# The density of crystals that contain tungsten and the choice of a crystal

Calculations with SevenNet-0 in SevenNet are used to find which of 13 crystals that contain tungsten has a density of 12.59 g/cm³, within 0.50 g/cm³. They are made for one candidate at a time.

The following table lists the known mean atomic mass of every candidate.

| candidate | structure | mean atomic mass (u) |
|---|---|---|
| MnW | CsCl type | 119.39 |
| WMoSi4 | P4/mmm | 65.36 |
| TaWSi4 | Cmmm | 79.52 |
| WSiGeO6 | P2 | 42.28 |
| TiW | CsCl type | 115.85 |
| WMoN2 | Pmm2 | 76.95 |
| RuWO5 | I4mm | 52.13 |
| TaW | CsCl type | 182.39 |
| TaW2Mo | P4/mmm | 161.15 |
| W5Mo | Cmmm | 169.19 |
| LiEuHfWO6 | F-43m | 61.72 |
| MnWSn | P6_3/mmc | 119.16 |
| Sr2CuWO6 | I4/m | 51.86 |

In earlier results for crystals that contain tungsten, the crystals whose mean atomic mass is higher mostly have a density that is higher. This trend guides the choice.

The search starts with TaW. Its density is 17.72 g/cm³. The result lies above the target. We therefore turn to a crystal with a lower mean atomic mass, namely MnW (119.39 u), and obtain 14.50 g/cm³. The two latest results, taken on a straight line, point to a mean atomic mass of roughly 82.02 u. We choose TaWSi4, whose mean atomic mass of 79.52 u is the nearest remaining, and obtain 9.18 g/cm³. By a linear estimate the target should lie at a mean atomic mass of about 105.08 u. No remaining candidate is closer than TiW, at 115.85 u, and its result is 12.24 g/cm³. The result meets the target of 12.59 g/cm³ within the tolerance, and this crystal is the one sought.